The question is at which pressure the minimum direct gap of LiNbO3 (R-3c) reaches 2.858 eV, within 0.008 eV. Calculations with PBE in ABINIT answer it. The geometries come from an earlier relaxation with PBEsol, a separate method. We can run calculations at the following settings only: 0, 4, 8, 12 and 16 GPa.

The search starts at 0 GPa. The result is 2.702 eV. The first run was made at a setting at one end of the range, and its value was too low, so only settings on one side remain. The next run therefore uses 4 GPa, which gives 2.746 eV. By a linear estimate, the target lies at about 14.2 GPa. We take the nearest available setting, 16 GPa. The result is 2.859 eV. This is within the tolerance of the target. The search stops here.